### Finding the biaxial strain in the (001) plane at which Co2Ag (I4/mmm) reaches the wanted density

We want to know at which biaxial strain in the (001) plane the density of Co2Ag (I4/mmm) comes to 10.084 g/cm³, give or take 0.010 g/cm³. The calculations were done with PBEsol in VASP 6.6.1. I should say that runs are possible at -3.6, -2.4, -1.2 and 0 % and at nothing in between.

The first setting tried was 0 %, and it gave 9.932 g/cm³. Up to now the value is too low. It is known that stretching a crystal usually lowers its density. Following that, the search moves on to -1.2 %, where the result is 10.005 g/cm³. The linear estimate from the two latest runs is about -2.5 %. At -2.4 %, the nearest setting available, the result was 10.089 g/cm³. This result is close enough to 10.084 g/cm³, so no further runs are needed. The search took three runs in total.